**Matching a wanted band gap within crystals that contain bromine**

Among 11 crystals that contain bromine, we look for one whose band gap equals 1.687 eV, within 0.060 eV, calculating one candidate after another with GFN1-xTB in tblite 0.8.0. For each candidate, earlier calculations supply the volume per atom, shown in the table that follows.

```
candidate,volume per atom (Å³)
CuAgBr2 (R3m),27.720
Ag4Br3Cl (Pm-3m),24.371
CuAg3Br4 (R-3m),23.710
NaAg4Br5 (C2/m),24.696
CuAg3Br2Cl2 (R-3m),21.826
Ag2BrCl (P-4m2),29.639
Cu3I2Br (Imm2),27.991
AgBr (CsCl type),22.654
Ag4BrCl3 (P-43m),28.651
Cu6Br5Cl (P31m),23.873
Ag4BrCl3 (Pm-3m),22.623
```

Earlier results for crystals that contain bromine show that those with a larger volume per atom mostly have a larger band gap. This guides the choice of the next candidate.

A calculation on Ag4BrCl3 (P-43m) opens the search and returns 2.642 eV. Too high, so we turn to CuAg3Br4, whose volume per atom of 23.710 Å³ is smaller. It gives 1.288 eV. A straight line through the last two results puts the target at a volume per atom of about 25.166 Å³. Of the remaining candidates, NaAg4Br5 comes nearest (24.696 Å³) and gives 2.124 eV. From a straight line through the two latest points, the target lies at a volume per atom of about 24.181 Å³. Among the rest, Ag4Br3Cl with 24.371 Å³ is closest. It returns 1.654 eV. This crystal is the one the search looks for, so the search ends here.